For WMoTe2Se2 (P-6m2), the strain along [1-100] under uniaxial stress that gives a band gap of 0.494 eV within 0.007 eV is determined with rVV10, using Quantum ESPRESSO 7.5. No settings other than 0, +0.75, +1.5 and +2.25 % can be used for runs.

The search is started at 0 %, where 0.628 eV is obtained.

+1.5 % was chosen next and gave 0.552 eV. It was selected because the first run, made at an extreme setting, gave a value that was too high, which leaves only the settings on one side.

The last two runs, joined by a straight line, point to about +2.64 %. The nearest setting that can be used is +2.25 %, where 0.492 eV is found.

At +2.25 %, the value of 0.492 eV lies within the tolerance of the target, and the search is ended after three runs.